## A target longitudinal speed of sound among crystals of space group P3m1

We have 12 crystals of space group P3m1 and want one with a longitudinal speed of sound of 4.25 km/s, give or take 0.09 km/s. The longitudinal speed of sound is obtained from PBEsol calculations in SIESTA, for one candidate after another.

The candidates and their known mean atomic masses are as follows.

| candidate | mean atomic mass (u) |
|---|---|
| AlGa2SbP2 | 58.36 |
| AlGaSbAs | 73.35 |
| Cd2SeS | 83.96 |
| MgZnSe2 | 61.91 |
| Zn2SeS | 60.45 |
| Si2Sn | 58.29 |
| ZnCoSeO | 54.82 |
| MgHg2Te3 | 134.71 |
| MgSnPbTe3 | 122.17 |
| Hg2SeS | 128.05 |
| Mn2TeSe | 79.11 |
| Cd8Te4Se3S | 104.92 |

Earlier results for crystals of space group P3m1 show that those with a higher mean atomic mass mostly have a lower longitudinal speed of sound. This guides the choice of the next candidate. For the first candidate, Mn2TeSe, the calculation gives 3.55 km/s. Too low. The next candidate, ZnCoSeO, has a lower mean atomic mass (54.82 u) and gives 4.29 km/s. This result is within the tolerance of the target value, so the search stops, having needed two runs.